Which of the crystals that contain oxygen has the wanted density

We search 10 crystals that contain oxygen for a density of 6.6 g/cm³, within 0.1 g/cm³, calculating one candidate at a time with PET-MAD-S 1.6 in UPET 0.3.1. Each candidate's mean atomic mass is already available, as listed here.

| candidate | structure | mean atomic mass (u) |
|---|---|---|
| ZrSiO4 | P2/c | 30.55 |
| AlGaWO6 | P-42_1m | 41.84 |
| Ba2SrTeO6 | R-3 | 58.59 |
| WSiGe4O8 | P2/m | 45.03 |
| Sb2O3 | P4_2/mcm | 58.30 |
| MoGeO2 | R-3m | 50.14 |
| CaSnO3 | R-3 | 41.36 |
| HfTi3O8 | Cm | 37.51 |
| CsGaO2 | Fd-3m | 58.66 |
| Zr2SiGeO8 | I-4 | 34.26 |

For crystals that contain oxygen, previous calculations show a trend: the mean atomic mass and the density mostly rise together. A higher mean atomic mass therefore suggests a higher density.

For WSiGe4O8, calculated first, the result is 5.7 g/cm³.

Too low. The next candidate should have a higher mean atomic mass, so we take Sb2O3 (58.30 u). Its result is 6.6 g/cm³.

That settles the search: this crystal is the one wanted.